## Finding the biaxial strain in the (100) plane that gives ScBN2 (Cm) a chosen volume per atom

The task is to find the biaxial strain in the (100) plane at which the volume per atom of ScBN2 (Cm) reaches 9.822 Å³, within 0.010 Å³. We answer this with MACE-MPA-0 calculations in MACE 0.3.16. The available settings are 0, +0.8, +1.6 and +2.4 %. Calculations at any other setting cannot be requested.

At +2.4 %, the first calculation gives 9.995 Å³. So far the result is too high, and stretching a crystal usually gives it more volume. The search therefore moves to +1.6 %, on the side that corrects this, and obtains 9.917 Å³. A linear estimate based on the last two runs points to about +0.63 %. At +0.8 %, the closest setting available, we obtain 9.817 Å³. With that, the target is reached within the tolerance and the workflow stops.

The following table gives each run from the steps above, in the order in which they were made.

<table>
<tr><th>strain (%)</th><th>volume per atom (Å³)</th></tr>
<tr><td>2.4</td><td>9.995</td></tr>
<tr><td>1.6</td><td>9.917</td></tr>
<tr><td>0.8</td><td>9.817</td></tr>
</table>